The question addressed here is which shear strain between [001] and [110] gives MgCu (CsCl type) a mean nearest-neighbour distance of 2.686 Å, to within 0.001 Å. Runs are carried out with r2SCAN in GPAW 26.7.0. The available runs are restricted to 0, +0.75, +1.5 and +2.25 %.

Starting at 0 % yields 2.705 Å. The first run was made at one end of the range of settings, and its value came out too high. Only settings on one side of it therefore remain, so +0.75 % was run next, giving 2.696 Å.

On a linear estimate from the two most recent runs, the target lies near +1.58 %. A run at +1.5 %, the nearest available setting, gives 2.686 Å. The target is reached to within tolerance, and the search ends.